The strain along [1-100] under uniaxial stress required for Zr5HfCN5 (P3m1) to have a density of 8.003 g/cm³, within a tolerance of 0.008 g/cm³, is found through a series of PET-OMat-S calculations in UPET. Runs can be carried out at -1.5, 0, +1.5 and +3 %, and at no other setting.

A first calculation at 0 % yields 8.117 g/cm³.

Physical reasoning fixes the next step. The present value is too high, and stretching a crystal usually lowers its density, so the search continues with +3 %, giving 8.006 g/cm³.

The target of 8.003 g/cm³ is thereby met within the tolerance, and the search ends after two runs.